### Selection among crystals of the CsCl type of a crystal with a prescribed lattice parameter a

The following question is considered: which of 11 crystals of the CsCl type has a lattice parameter a of 2.88 Å, within 0.01 Å? The lattice parameter a is obtained with RPBE in Quantum ESPRESSO, one candidate after another.

The table below lists the known mean atomic mass of each candidate.

```
candidate  mean atomic mass (u)
FeCo                       57.4
MnCo                       56.9
AlRh                       64.9
GaRu                       85.4
GaIr                      131.0
MgRh                       63.6
FeRh                       79.4
AlRu                       64.0
InRh                      108.9
NbRu                       97.0
CoRu                       80.0
```

The choice is guided by a trend seen in earlier results for crystals of the CsCl type: among them, a higher mean atomic mass mostly goes with a larger lattice parameter a. The first candidate is FeRh, for which a lattice parameter a of 3.04 Å is obtained. To lower the result, a crystal with a lower mean atomic mass is required, and MnCo, with 56.9 u, is selected. It gives 2.88 Å. The target of 2.88 Å is met within the tolerance, and the search among the crystals ends here.